The transverse speed of sound of crystals of space group Fm-3m that contain nitrogen and a search for a set value

There are 11 crystals of space group Fm-3m that contain nitrogen to choose from. We want one with a transverse speed of sound of 3.104 km/s, give or take 0.040 km/s. We calculate one candidate at a time with MACE-MPA-0 in MACE 0.3.16.

For each candidate, the volume per atom is already known from earlier calculations. The table shows these values.

```
candidate  volume per atom (Å³)
TiVCo6N2                  10.35
Ca6Sb2AsN                 27.24
Co8CN                     10.08
Sc7ZrN8                   11.57
Ca6SiBiN2                 23.73
Mg2Sc6N                   21.48
Ca6AuSiN2                 22.54
Cr6Cu2CN                  10.91
Mn8CN                     10.63
Ni8CN                     10.18
Fe8CN                     10.73
```

I used a trend from earlier results for crystals of space group Fm-3m that contain nitrogen. In these, a larger volume per atom mostly comes with a lower transverse speed of sound.

The search begins with Ni8CN. Its transverse speed of sound is 3.189 km/s. This is too high. So we pick a crystal with a larger volume per atom: Cr6Cu2CN, with 10.91 Å³. It gives 3.698 km/s. Cr6Cu2CN did not behave as expected. Its result is further from the target. This shows that volume per atom is not the only factor. We keep searching. Since the result is too high, we look for a larger volume per atom. Sc7ZrN8 has 11.57 Å³. Its result is 6.005 km/s. For Sc7ZrN8, the result went the wrong way. The rule of thumb does not hold here. The volume per atom alone does not decide the result. The search goes on. Since the result is too high, we look for a larger volume per atom. Ca6Sb2AsN has 27.24 Å³. Its result is 2.751 km/s. A linear estimate from the last two results gives a volume per atom of about 25.54 Å³. Ca6SiBiN2 is the closest of the remaining candidates, with 23.73 Å³. It gives 3.071 km/s. It meets the target within the tolerance. The search needed five runs to find this crystal.